**Which of the sheets that contain silicon has the ionisation energy we need**

I went looking among 12 sheets that contain silicon for one with an ionisation energy of 4.95 eV (tolerance 0.07 eV), running VASP 6.6.1 with PBE+D3(BJ) on one candidate after another. The table below lists the band gap of each candidate, which I took from earlier calculations.

<table>
<tr><th>candidate</th><th>form</th><th>band gap (eV)</th></tr>
<tr><td>SiGe5P6</td><td>single layer</td><td>1.66</td></tr>
<tr><td>SiS2</td><td>3 layers</td><td>1.56</td></tr>
<tr><td>Hg6Si2O7</td><td>single layer</td><td>2.06</td></tr>
<tr><td>Si3As2O9</td><td>2 layers</td><td>5.07</td></tr>
<tr><td>SiP</td><td>2 layers</td><td>1.45</td></tr>
<tr><td>CrSiTe3</td><td>2 layers</td><td>0.39</td></tr>
<tr><td>SiGe2P3</td><td>single layer</td><td>1.74</td></tr>
<tr><td>SiGeP2</td><td>single layer</td><td>1.70</td></tr>
<tr><td>MgAu2SiS4</td><td>single layer</td><td>1.88</td></tr>
<tr><td>SiP2</td><td>2 layers</td><td>1.02</td></tr>
<tr><td>V2MoSiO10</td><td>2 layers</td><td>1.79</td></tr>
<tr><td>Cr2SiGeTe6</td><td>2 layers</td><td>0.31</td></tr>
</table>

Earlier results for sheets that contain silicon show that those with a larger band gap mostly have a higher ionisation energy, so I used that to guide my choice.

The first crystal I calculated was SiGe2P3, which gave 5.64 eV. That was too high. I tried SiP2 next, with a band gap of 1.02 eV, which is smaller, and found 5.21 eV. Joining the last two results with a straight line, I expected the target at a band gap of roughly 0.58 eV. So I took CrSiTe3 (0.39 eV) and got 4.89 eV. So this one fits, and I did not need to look further.